**Screening point defects in crystals that contain zirconium by substitution energy**

We have been working through 9 point defects in crystals that contain zirconium to find one with a substitution energy of 3.10 eV, within 0.20 eV, by calculating the substitution energy of each candidate in turn with r2SCAN in VASP 6.6.1.

The distance to the site's neighbours of each candidate is known from earlier calculations and is listed in the table below.

| candidate | crystal structure | defect | mean distance to neighbours (Å) |
|---|---|---|---|
| Zr4Co7Si6 | Im-3m | W-doped, cell of 34 atoms | 2.6916 |
| Zr3SiO8 | Cmmm | Sb-doped, cell of 24 atoms | 2.1176 |
| ZrNb3Si2C6 | P3m1 | B-doped, cell of 36 atoms | 2.0466 |
| Zr2TaNbN4 | Pmm2 | Pb-doped, cell of 32 atoms | 2.4400 |
| ZrSe2 | Pca2_1 | S-doped, cell of 24 atoms | 2.7233 |
| Zr2TaC2N | I4/mmm | Sn-doped, cell of 30 atoms | 2.3190 |
| BaSrZrGeO6 | F-43m | La-doped, cell of 40 atoms | 2.7601 |
| Zr3O | R-3c | S-doped, cell of 32 atoms | 2.4466 |
| Zr6CN5 | P2/m | P-doped, cell of 24 atoms | 2.4664 |

Since earlier work on point defects in crystals that contain zirconium found that a larger distance to the site's neighbours usually accompanies a lower substitution energy, the candidates were chosen with this in mind.

1. We began with La-doped BaSrZrGeO6 and obtained a substitution energy of 0.94 eV.
2. That was lower than wanted, so the search continued with P-doped Zr6CN5, which has a smaller distance to the site's neighbours at 2.4664 Å. Its result was 3.03 eV.

This is the crystal that was sought, so the search ended here after two runs.